**Search over strain along [100] under uniaxial stress for a target density of VPt (Pmma)**

Calculations with LDA in SIESTA are used to find the strain along [100] under uniaxial stress at which the density of VPt (Pmma) comes to 15.10 g/cm³, within 0.01 g/cm³. Runs are possible at 0, +1.2, +2.4 and +3.6 % and at no other settings.

A first run was made at +1.2 %, giving 15.02 g/cm³.

Because stretching a crystal usually lowers its density, a value that is too low indicates on which side the next setting should lie. The run is therefore made with 0 %. It gives 15.10 g/cm³. The value is accepted, since it falls within the tolerance of the target. The search ends after two runs.